### A search over the share of Sn replaced by Ge for a target volume per atom of Sn3N4 (P6_3/m)

Using GPAW 26.7.0 at the PBEsol level, I search for the share of Sn replaced by Ge that brings the volume per atom of Sn3N4 (P6_3/m) to 12.490 Å³, with a tolerance of 0.200 Å³. Only the settings 0, 16.7, 66.7, 83.3 and 100 % could be computed, so the answer has to be chosen from among them.

At 66.7 %, the first calculation yields 13.817 Å³. The value lies above the target. With only one point I cannot tell the direction, so I try 16.7 % next and obtain 15.568 Å³.

I reverse direction and go to 83.3 %, because the last step went the wrong way. It gives 13.129 Å³. The last step went in the right direction but not far enough, so I continue to 100 %. This gives 12.555 Å³. This is close enough to 12.490 Å³ to meet the tolerance, and I stopped there.